I looked among 11 crystals that contain sulfur for a density of 6.826 g/cm³, within 0.200 g/cm³. The density was calculated for one candidate after another, with PBEsol in the unnamed code.

I already had the mean atomic mass for each candidate, as given below.

```
candidate	structure	mean atomic mass (u)
CaMg2S3	P-3m1	30.8
Ca3GeS	Pm-3m	45.0
TaNbS8	P422	53.0
Pb7SeS6	C2/m	123.0
In2TeS2	Cc	84.3
InAgSeS	R3m	83.4
Sr3Ir2S7	C2/m	72.6
Zn6SeS5	P-4m2	52.6
Hf3P2S3	P-62m	86.7
PbS	zinc blende	119.6
LuS	NiAs type	103.5
```

Among crystals that contain sulfur, earlier results show that those with a higher mean atomic mass mostly have a higher density. I used this to guide the choice.

The first candidate is Sr3Ir2S7, and its density comes out as 5.786 g/cm³. Too low, so I looked for a higher mean atomic mass and took Hf3P2S3 (86.7 u). The result is 7.681 g/cm³. The linear estimate from the last two results is a mean atomic mass of about 80.3 u. Among the remaining crystals, InAgSeS with 83.4 u is nearest, and its result is 6.794 g/cm³. This crystal meets the target of 6.826 g/cm³, and I ended the search here.